Target: a minimum direct gap of 0.5 eV, with a tolerance of 0.1 eV, from a pool of 11 crystals of three elements. We calculate candidates one by one with r2SCAN in GPAW. The mean atomic mass of each candidate is already known and listed here.

```
candidate  structure  mean atomic mass (u)
ScH2F         P4/mmm                    16
YAl3N4          P3m1                    28
Ga2CdSe4         I-4                    81
Mg3Zn3P4       P-43m                    39
CsCuBr3       C222_1                    87
K3InF6         Fm-3m                    35
Ca2PBr         P-6m2                    48
NaNO2           Imm2                    17
RbScSe2         R-3m                    72
MgGeAs2        I-42d                    62
ScTaO4        P2_1/c                    48
```

The choice follows a trend seen for crystals of three elements. Earlier results show that a higher mean atomic mass mostly comes with a smaller minimum direct gap. We start with Mg3Zn3P4: 1.2 eV. Too high. We move to a higher mean atomic mass and take Ca2PBr, with 48 u, which gives 1.8 eV. Ca2PBr broke the pattern and moved away from the target. Mean atomic mass is only a guide, and we continue the search. Since that is too high, we choose RbScSe2, with a higher mean atomic mass of 72 u, and obtain 2.4 eV. The result for RbScSe2 moved away from the target, against the rule of thumb, so mean atomic mass is not all that counts. We continue. Since that is too high, we choose CsCuBr3, with a higher mean atomic mass of 87 u, and obtain 0.5 eV. So this crystal is the one we were looking for.